At which pressure does the mean nearest-neighbour distance of TlPbI2Cl (P4/mmm) come to 3.052 Å, within 0.008 Å? Calculations with PBEsol in GPAW are used to answer this. Calculations are available only at the following settings: 0, 1.5, 3 and 4.5 GPa.

The search begins at 0 GPa, which gives 3.168 Å.

As the result to date is too high, and because pressure usually brings the atoms closer together, the search moves to 1.5 GPa. This gives 3.104 Å.

The last two runs, joined by a straight line, point to about 2.7 GPa. The nearest setting that can be used is 3 GPa, giving 3.055 Å.

The result agrees with the target of 3.052 Å within the tolerance, so the search stops here.